For CaMg2Sb2 (P-3m1), the biaxial strain in the (0001) plane is sought at which the density comes to 4.012 g/cm³ within 0.004 g/cm³. The runs use PBEsol in VASP. Calculations are available only at the following settings: -1.5, -1, -0.5 and 0 %.

The run at 0 % comes first and gives 3.959 g/cm³. The value so far is too low. Since stretching a crystal usually lowers its density, the next run uses -0.5 %, which gives 3.986 g/cm³. A straight line through the two latest runs gives about -0.98 %. Rounded to the nearest setting, -1 %, the run yields 4.013 g/cm³. The target of 4.012 g/cm³ is thus met within the tolerance, and the search stops here.